Which biaxial strain in the (100) plane gives Si2GeO6 (C222) the wanted density

To find the biaxial strain in the (100) plane at which the density of Si2GeO6 (C222) is 2.80 g/cm³, within 0.01 g/cm³, I ran a series of calculations with PBEsol in VASP. Runs are possible only at 0, +1.2, +2.4 and +3.6 %, so that is the set of settings to choose from.

My starting point was 0 %, and the result there was 2.83 g/cm³.
Since the value was too high and stretching a crystal usually lowers its density, the sensible next step was +2.4 %. It gave 2.76 g/cm³.
The last two runs, joined by a straight line, point to about +1.0 %. I ran the nearest setting available, +1.2 %, which came out at 2.80 g/cm³.
Since this lies within the tolerance, the search was complete after three runs.